The question here is at which pressure the shortest interatomic distance of Ba (fcc) reaches 3.57 Å, within 0.04 Å. We answer it with PBEsol calculations in the unnamed code. Runs can only be done at the following settings: 0, 0.3, 0.7, 1.5, 3, 5, 7.5 and 10 GPa.

At 0 GPa, the first calculation gives 4.35 Å. We know that pressure usually brings the atoms closer together. With the current value too high, that points toward 1.5 GPa, which comes out at 4.14 Å. From a straight line through the last two points, the target should be at roughly 5.57 GPa. At 5 GPa, the nearest setting, we get 3.82 Å. A linear estimate based on the last two runs lands at about 7.73 GPa. The run at the nearest setting, 7.5 GPa, gives 3.67 Å. A straight line through the last two runs reaches the target at about 9.17 GPa. The nearest available setting is 10 GPa, which gives 3.57 Å. This falls inside the tolerance, so the search is finished.

Here are all the runs described above, in the order we did them:

```
pressure (GPa)  shortest distance (Å)
0                                4.35
1.5                              4.14
5                                3.82
7.5                              3.67
10                               3.57
```